## Determination of the strain along [010] under uniaxial stress at which Zr3GeO8 (Immm) attains a target uniaxial stress

The strain along [010] under uniaxial stress at which the uniaxial stress of Zr3GeO8 (Immm) reaches 6.81 GPa, within 0.70 GPa, was sought by calculations at the PBE level with VASP. For this search, computations are limited to the settings -2, -1, +1 and +2 %.

The starting point was -1 %, for which -3.67 GPa was found. A value that is too low has been obtained up to this point. Since more stretching needs more tensile stress, the setting +2 % is selected next, and the result is 6.64 GPa. The target of 6.81 GPa is thus met within the tolerance, and the search is ended after two runs.